The question is which of 11 crystals of space group R-3m has a maximum zone-centre phonon frequency without LO shift of 170.88 cm⁻¹, to within 20.00 cm⁻¹. Candidates are calculated one after the other with PET-MAD-S 1.6 in UPET 0.3.1. Earlier calculations give the volume per atom of each candidate. The values are listed below.

| candidate | volume per atom (Å³) |
|---|---|
| Ti4NbN5 | 9.8 |
| SrHgTe2 | 33.2 |
| Cs3RbI2Br2 | 51.4 |
| Zn6InBi | 19.2 |
| Ga2GeTe4 | 27.0 |
| Ti2Ta2VC5 | 10.3 |
| Pb2BrN | 24.0 |
| TiNb4C2N3 | 10.8 |
| ZrTa4C5 | 11.5 |
| Cs2BrF | 36.1 |
| Pb4SeS3 | 27.5 |

For crystals of space group R-3m, the maximum zone-centre phonon frequency without LO shift has mostly decreased as the volume per atom increased in earlier results. The choice of the next candidate follows this pattern.

1. The first candidate is ZrTa4C5. Its maximum zone-centre phonon frequency without LO shift comes out as 639.12 cm⁻¹.
2. The value exceeds the target, so the search moves to a larger volume per atom. The next candidate, Cs2BrF, has 36.1 Å³. It yields 154.52 cm⁻¹.

This crystal is therefore the one sought, and the search ends.